For SiO2 (rutile), the pressure is sought at which the mean nearest-neighbour distance equals 1.7561 Å within a tolerance of 0.0004 Å. The mean nearest-neighbour distance is calculated with PET-MAD-S 1.6 using UPET. Calculations are available only at 0, 2.5, 5 and 7.5 GPa.

A first calculation at 0 GPa yields 1.7589 Å. Pressure usually brings the atoms closer together, as is known. As the value so far is too high, the search continues with 5 GPa, which produces 1.7533 Å. The last two results, joined by a straight line, point to about 2.5 GPa. The nearest available setting is used, at 2.5 GPa, and gives 1.7561 Å. With this result inside the tolerance, the search is complete after three runs.